**In-plane stress of Si2Sn (I-4m2) as a function of biaxial strain in the (110) plane**

Target: in-plane stress of Si2Sn (I-4m2) at -0.9 GPa ± 0.2 GPa. Variable: biaxial strain in the (110) plane. Method LDA, program GPAW. Runs are available only at -1.6, -0.8, +0.8 and +1.6 %.

Start at +0.8 %. Result: 1.0 GPa. The result is too high, and more stretching needs more tensile stress. That points to -1.6 %, which was run next and gives -2.0 GPa. Estimate by straight line: -0.72 %. Next run at -0.8 %: -1.0 GPa. That meets the tolerance. No further runs needed.